Let me now determine at which pressure the density of GeSnN2 (I-42d) equals 6.9 g/cm³ to within 0.1 g/cm³. I calculate it with PBE, running CP2K. My calculations are limited to the following settings: 0, 4, 8 and 16 GPa.

My first calculation is at 0 GPa. It gives 6.1 g/cm³. Since the value is too low and pressure raises the density, I shift to 4 GPa. The result there is 6.3 g/cm³.

The linear estimate from the last two runs is about 16.0 GPa. The nearest setting I can use is 16 GPa, and there I obtain 6.9 g/cm³. This is near enough to 6.9 g/cm³, and the search is finished.

I collect every run from the steps above in the following table, in the order in which they were made.

```
pressure (GPa)  density (g/cm³)
0                           6.1
4                           6.3
16                          6.9
```